Cd2Hg2SeS3 (P3m1) and its density: a scan of biaxial strain in the (10-10) plane

At which biaxial strain in the (10-10) plane does the density of Cd2Hg2SeS3 (P3m1) come to 5.955 g/cm³, within 0.010 g/cm³? Calculations with PBE, run in the unnamed code, are used to find out. The settings open to calculation are limited to -2, -1, 0, +1 and +2 %.

A first run at 0 % yields 6.072 g/cm³.

At this stage the result is too high. It is known that stretching a crystal usually lowers its density, so the search moved to +2 %, which gave 5.960 g/cm³.

This meets the target within the tolerance, so the search is complete after two runs.